# Finding a crystal among nickel-doped crystals that contain nitrogen that has the wanted change in volume per atom

To find a change in volume per atom of 2.546 % within 0.070 % among 11 nickel-doped crystals that contain nitrogen, we calculated the candidates one at a time with MACE-MPA-0 in MACE.

The distance to the site's neighbours of every candidate is already known from earlier calculations:

| candidate | crystal structure | defect | mean distance to neighbours (Å) |
|---|---|---|---|
| BN | wurtzite | Ni-doped, cell of 72 atoms | 1.8040 |
| Ga5InN6 | R3 | Ni-doped, cell of 24 atoms | 2.0119 |
| GaN | zinc blende | Ni-doped, cell of 32 atoms | 2.0365 |
| VMoN2 | P6_3/mmc | Ni-doped, cell of 32 atoms | 2.1241 |
| CuPN2 | I-42d | Ni-doped, cell of 32 atoms | 1.9036 |
| AlN | wurtzite | Ni-doped, cell of 72 atoms | 2.0896 |
| NbN | WC type | Ni-doped, cell of 36 atoms | 2.2954 |
| SiN2 | Pa-3 | Ni-doped, cell of 48 atoms | 1.9255 |
| Zr2HfCrN4 | R3m | Ni-doped, cell of 32 atoms | 2.2672 |
| Ge3N4 | P6_3/m | Ni-doped, cell of 42 atoms | 1.8911 |
| V2N3 | P-3m1 | Ni-doped, cell of 35 atoms | 2.1168 |

For nickel-doped crystals that contain nitrogen, earlier results point to a rule: a larger distance to the site's neighbours usually means a smaller change in volume per atom. That guides the choice of candidates.

1. A first calculation for Ni-doped AlN gives a change in volume per atom of 0.255 %.
2. The result is below the target, so the next candidate should have a smaller distance to the site's neighbours. Ni-doped BN, with 1.8040 Å, comes out at 2.583 %.

So this is the crystal we were looking for.